The aim is to find the biaxial strain in the (100) plane at which the maximum zone-centre phonon frequency without LO shift of WMoSi4 (Cmmm) comes to 423.9 cm⁻¹, within 5.0 cm⁻¹, using LDA calculations in the unnamed plane-wave code. Calculations can be carried out only at the following settings: -3, -1.5, 0, +1.5 and +3 %.

The first run, at +3 %, gives 401.4 cm⁻¹.

With the first run at the end of the available range and its result too low, all remaining candidates lie on one side. +1.5 % is tried next and gives 424.9 cm⁻¹.

This is within the tolerance of the target, and the search ends.

An interpolation between the runs places exactly 423.9 cm⁻¹ at about +1.56 %.